Working out the pressure needed for a given band gap in CdHgTeSe (R3m)

The question was at which pressure the band gap of CdHgTeSe (R3m) would reach 0.436 eV, within 0.007 eV, and we answered it with HSE06+D3(BJ) calculations in the unnamed code. All the crystal structures had been relaxed beforehand with PBE, and those were the structures the calculations used. Only the settings 0, 1, 2 and 3 GPa are admissible for the calculations.

The first run, at 0 GPa, gave 0.297 eV. That first run, at the outermost setting, gave a value that was too low. Nothing lay past it, so we went the other way to 1 GPa, and the result was 0.347 eV. From the last two runs, a linear estimate gave about 2.8 GPa. We could not run exactly there, so we took 3 GPa and got 0.431 eV. This result was close enough to the target of 0.436 eV, and the search ended after three runs.